Control of the volume per atom of GaN (wurtzite) by biaxial strain in the plane normal to [001]

This search seeks the biaxial strain in the plane normal to [001] at which the volume per atom of GaN (wurtzite) equals 11.66 Å³ within 0.03 Å³, computed with PBE in the unnamed code. The accessible settings are restricted to -3, -2.4, -1.8, -1.2, -0.6 and 0 %.

Starting at -2.4 % gives 11.32 Å³. The value is too low. Since stretching a crystal usually gives it more volume, the next setting is -1.2 %, which gives 11.54 Å³. A straight line through the last two runs reaches the target at about -0.55 %. The nearest available setting, -0.6 %, gives 11.65 Å³. This is within tolerance, and the search ends.